Which of 15 crystals of space group Pm has a volume per atom of 12.0 Å³, within 0.6 Å³? To answer this, candidates are calculated one after another using LDA in SIESTA 5.4.2. The table below lists the known mean atomic mass of each candidate.

```
candidate      mean atomic mass (u)
Nb3IrSi4                       72.9
Pd4Si3Ge                       72.8
TiNi2PdSi4                     48.0
Ni2PdPtGe4                     88.7
Sb4Te2Se3S                    101.1
Ti3TaSi4                       54.6
Pt3IrSi4                      111.2
Sn4TeSeS2                      93.2
Ti3VSi4                        38.4
PtIr3SiGe3                    127.2
Ni3PdSi4                       49.4
SiGe5N8                        35.9
Ag3Au3Sn2                     144.0
Ti3NbSi4                       43.6
ZrHf2Ti3Al2Ni                  78.3
```

For crystals of space group Pm, previous results indicate that the volume per atom is mostly larger where the mean atomic mass is higher, and the search makes use of this. A first calculation, for Ti3NbSi4, returns 14.4 Å³. The result lies above the target. The next choice, SiGe5N8, has a lower mean atomic mass of 35.9 u and gives 12.0 Å³. The result is within tolerance of the target, which identifies this as the crystal sought.